Among 10 crystals of space group R-3m that contain tungsten, a crystal with a density of states near the Fermi level of 1.017 states/eV per atom, within 0.020 states/eV per atom, is sought. The candidates are calculated individually with PBEsol in Quantum ESPRESSO. Each candidate is listed below together with its known mean atomic mass.

| candidate | mean atomic mass (u) |
|---|---|
| Ta2Nb2WC5 | 79 |
| Ta2Nb2WB5 | 79 |
| Hf2WMo2C5 | 79 |
| Ta2Nb2WGe5 | 109 |
| Rh2W2C | 117 |
| ZrTaW2N4 | 87 |
| NiRuW4 | 149 |
| W2Mo5 | 121 |
| Nb2WMo2 | 112 |
| TiWN2 | 65 |

The selection is guided by a trend seen in earlier results for crystals of space group R-3m that contain tungsten: those with a higher mean atomic mass tend to have a higher density of states near the Fermi level.

1. Calculation begins with Ta2Nb2WGe5, which gives 0.722 states/eV per atom.
2. Since the value falls short of the target, the next candidate has a higher mean atomic mass. This is NiRuW4 (149 u), which yields 1.011 states/eV per atom.

This crystal therefore meets the requirement, and the search concludes after two runs.